The question here is which of 11 crystals that contain boron has a volume per atom of 12.692 Å³, to within 0.300 Å³. I calculated the volume per atom of the candidates one after another with MACE-MPA-0, using MACE 0.3.16.

The mean atomic mass of each candidate is already known and is listed in the table below.

| candidate | mean atomic mass (u) |
|---|---|
| HgPb2B2O6 (R-3m) | 66.6 |
| MnBC (P-6m2) | 25.9 |
| HfTiB4 (P6/mmm) | 44.9 |
| AlB4N5 (R3m) | 14.0 |
| MoB (I4_1/amd) | 53.4 |
| K3Ta2NbB2O12 (Amm2) | 39.3 |
| Mo5SiB2 (I4/mcm) | 66.2 |
| ReB (I4_1/amd) | 98.5 |
| Ni3PdB2 (Pm) | 50.7 |
| B2SbP (R3m) | 43.6 |
| BN (WC type) | 12.4 |

Within crystals that contain boron, earlier calculations show that the volume per atom mostly rises together with the mean atomic mass, such that a higher mean atomic mass means a larger volume per atom. The search followed this trend.

1. I began with Ni3PdB2 and found a volume per atom of 10.277 Å³.
2. This is too low, so I turned to a crystal with a higher mean atomic mass: HgPb2B2O6, whose mean atomic mass is 66.6 u. It gave 14.051 Å³.
3. A straight line through the last two results puts the target at a mean atomic mass of about 60.9 u. Of the remaining candidates, Mo5SiB2 comes closest, at 66.2 u, and it gave 12.582 Å³.

With this result inside the tolerance, I identified this crystal as the one sought.